### Selecting from crystals of space group P3m1 by minimum direct gap

This search looks for a crystal with a minimum direct gap of 0.814 eV, within 0.050 eV, among 9 crystals of space group P3m1. The minimum direct gap is calculated with PBE+D3(BJ) in SIESTA 5.4.2, one candidate at a time. The calculations start from structures that had already been relaxed with PBE. The mean atomic mass of every candidate is already known and is listed below.

```
candidate	mean atomic mass (u)
Mg3Cd3SeS5	54.1
ZnCdSeS	72.2
Si7GeC8	22.8
Zn3CdS4	54.6
SiSnC2	42.7
Mg2ZnTe2S	66.9
BeCdTeSe	82.0
ZnCdTe2	108.2
Zn2SeS	60.4
```

Among crystals of space group P3m1, a higher mean atomic mass mostly goes with a smaller minimum direct gap. The search uses this to choose the next candidate. Candidate one is Mg3Cd3SeS5. It yields 1.793 eV. The value exceeds the target. A crystal with a higher mean atomic mass is chosen next: BeCdTeSe, at 82.0 u. It gives 1.384 eV. This result is too high. The next candidate therefore has a higher mean atomic mass. It is ZnCdTe2, with a mean atomic mass of 108.2 u. Its result is 0.809 eV. The target of 0.814 eV is met by this crystal. The search stops after three runs.